Setting the density of La2LuYO6 (Pm) by biaxial strain in the (100) plane

Target: a density of 7.16 g/cm³ for La2LuYO6 (Pm), tolerance 0.01 g/cm³. Variable: biaxial strain in the (100) plane. Calculations: PBE in the unnamed plane-wave code. Runs are available only at the following settings: -1.6, -0.8, 0, +0.8 and +1.6 %.

Run 1 at 0 %: 7.06 g/cm³. Stretching a crystal usually lowers its density. With the value too low, this points to -0.8 % as the next setting. Result: 7.11 g/cm³. A straight line through the last two runs reaches the target at about -1.60 %. The nearest available setting is -1.6 %, which gives 7.16 g/cm³. This satisfies the tolerance, so no further runs are needed. Total: three runs.